Selecting from crystals that contain lutetium by band gap

Which of 9 crystals that contain lutetium has a band gap of 2.10 eV, within 0.10 eV? To answer this, we calculate the band gap with PBEsol in VASP, one candidate at a time.

Earlier calculations already give the mean nearest-neighbour distance of each candidate, as listed in the table below.

\begin{tabular}{lr}
\hline
candidate & mean nearest-neighbour distance (Å) \\
\hline
LaLuV2O8 (I-4m2) & 1.817 \\
LaLuAl2O6 (Pm) & 1.942 \\
Lu2BiN (P4/nmm) & 2.426 \\
LuGa2Ni2 (I4/mmm) & 2.472 \\
LuCdSn (half-Heusler) & 2.924 \\
LuNbO4 (Cmmm) & 2.010 \\
Lu2HfSiO7 (Cm) & 1.844 \\
LuRh3C (Pm-3m) & 2.213 \\
LuTaO4 (P-42\_1m) & 2.003 \\
\hline
\end{tabular}

The choice is guided by earlier results for crystals that contain lutetium. In these, a larger mean nearest-neighbour distance mostly comes with a smaller band gap.

1. We begin with Lu2BiN. Its band gap comes out as 0.00 eV.
2. As the value falls short of the target, a crystal with a smaller mean nearest-neighbour distance is chosen next. This is LaLuAl2O6, at 1.942 Å, and the result is 2.14 eV.

With this result the search ends: this crystal is the one that was looked for.